The aim is the biaxial strain in the (001) plane at which Cs2TlBiBr6 (Fm-3m) has a minimum direct gap of 1.78 eV, within 0.01 eV. Runs with PBE in GPAW 26.7.0 are used to find it. Runs are available only at -0.75, 0, +0.75 and +1.5 %.

A first calculation at 0 % yields 1.69 eV.

The value is below the target. To find the direction, a second run is made at +1.5 %, giving 1.78 eV.

The value is close enough to the target, so no further run is needed. The search took two runs.